Aim of these runs: find the strain along [100] under uniaxial stress at which the mean nearest-neighbour distance of Mg2NiO3 (Immm) comes to 2.122 Å within 0.001 Å. Method: MACE-MPA-0, program: MACE 0.3.16. Runs are possible at -1.5, -1, -0.5 and 0 % only, so I have to work with those points.

First run at -0.5 %: 2.118 Å. The last result is too low, and stretching a crystal usually moves its atoms apart. I therefore chose 0 % as the next setting. Result: 2.122 Å. This is close enough to 2.122 Å, and the search ends.